Here we search 9 crystals that contain zinc for one with an effective hole mass of 0.775 mₑ, with a tolerance of 0.020 mₑ. Each step is a PBEsol calculation in VASP for a single candidate.

The following table collects the band gap of each candidate from earlier calculations.

| candidate | structure | band gap (eV) |
|---|---|---|
| LuZnAgP2 | P3m1 | 0.4 |
| Zn3Cd5Se7S | R3m | 0.5 |
| Mg3Zn3CdHg5S12 | P31m | 0.7 |
| Zn4HgS5 | R3m | 0.9 |
| Cs4ZnCl6 | Im-3m | 3.9 |
| ZnBeS2 | P-4m2 | 2.9 |
| Mg6ZnSe7 | R-3m | 1.0 |
| MgZn3Te4 | P3m1 | 1.3 |
| Zn3Cd2Te5 | R3m | 0.8 |

Among crystals that contain zinc, earlier results show that the effective hole mass is mostly larger when the band gap is larger. This guides our choice of candidate.

1. The first candidate is Zn3Cd5Se7S, and its effective hole mass comes out as 0.223 mₑ.
2. We are below the target, so we go to MgZn3Te4, whose band gap of 1.3 eV is larger. This gives 0.247 mₑ.
3. Too low. The next candidate should have a larger band gap, so we take ZnBeS2, at 2.9 eV, and get 0.429 mₑ.
4. The result is below the target. Following the rule of thumb, we move to a larger band gap and choose Cs4ZnCl6 (3.9 eV), which gives 2.646 mₑ.

The search is now finished, and it has not found the crystal we were after. From the rule behind the search and the values computed so far, the band gap should fall between 2.9 eV and 3.9 eV. Checking the remaining candidates shows that none of them is in this range. The nearest result came from ZnBeS2, at 0.429 mₑ.